For InP (zinc blende), the share of In replaced by Ga is sought at which the transverse speed of sound equals 3.47 km/s to within 0.05 km/s. The runs were made in UPET 0.3.1 with PET-MAD-S 1.6+D3(BJ). Only the settings 0, 25, 50, 75 and 100 % are available for the runs.

A first run was made at 75 %, giving 3.19 km/s. A second run at 50 % was needed, because the value was too low and one run alone gives no direction. It yielded 2.95 km/s. Since the last step moved away from the target, a run on the other side, at 100 %, was made and gave 3.47 km/s. The target is met at 100 %, with 3.47 km/s. In total, three runs were made.